Question: which of the 13 films with (100) faces reaches an ionisation energy of 5.16 eV, within 0.06 eV? It is answered by calculating one candidate at a time with LDA in GPAW. Earlier calculations give the following values of band gap for the candidates.

| candidate | crystal structure | film | band gap (eV) |
|---|---|---|---|
| Ga2InAs3(100) | Imm2 | 8.1 Å | 0.94 |
| Cd2SeS(100) | Pmn2_1 | 6.2 Å | 1.79 |
| SiSn(100) | Pmma | 4.1 Å, H-capped | 1.73 |
| Al3AsP2(100) | Imm2 | 3.9 Å | 2.09 |
| ZnO(100) | P4_2/mnm | 5.6 Å | 1.41 |
| Si2GeSn(100) | Pmma | 6.0 Å, H-capped | 0.66 |
| SiGe2(100) | Pmn2_1 | 7.8 Å, H-capped | 1.11 |
| Sc2GeTe2Se2(100) | Imm2 | 5.6 Å | 0.48 |
| In3SbAsP(100) | Imm2 | 8.6 Å | 0.60 |
| Al2InAs3(100) | I-4m2 | 6.1 Å | 0.18 |
| B3PN2(100) | Imm2 | 8.3 Å | 1.52 |
| MgGeN2(100) | Pna2_1 | 10.9 Å | 1.43 |
| Sr2TiSnO6(100) | I4/m | 11.1 Å | 2.70 |

Earlier results for films with (100) faces show that those with a larger band gap mostly have a higher ionisation energy. This guides the choice of the next candidate. First comes Sc2GeTe2Se2(100). Its ionisation energy is 4.85 eV. To bring the value up, Ga2InAs3(100) is taken next, since its band gap is larger (0.94 eV). The result is 5.12 eV. Since this result meets the target within the tolerance, this crystal is the answer.